Tuning the density of AuBiH4 (Cmmm) through the pressure

Calculations with SIESTA 5.4.2, using LDA, are employed to determine the pressure at which the density of AuBiH4 (Cmmm) equals 10.082 g/cm³ to within 0.050 g/cm³. Calculations are, however, available only at 0, 1.5, 3, 4.5 and 6 GPa, so the answer must be drawn from these settings alone.

The calculation at 0 GPa returns 9.247 g/cm³. 3 GPa is the setting taken next. The reasoning is straightforward: the value is at present too low, and pressure raises the density. At 3 GPa the calculation gives 9.881 g/cm³. On a linear estimate, the target should be met at approximately 4.0 GPa. The closest setting on offer is 4.5 GPa, and there the result is 10.084 g/cm³. The result lies within the tolerance, so no further runs are needed.

A complete record of the runs, in the order made, is given in the table below.

```
pressure (GPa)  density (g/cm³)
0                         9.247
3                         9.881
4.5                      10.084
```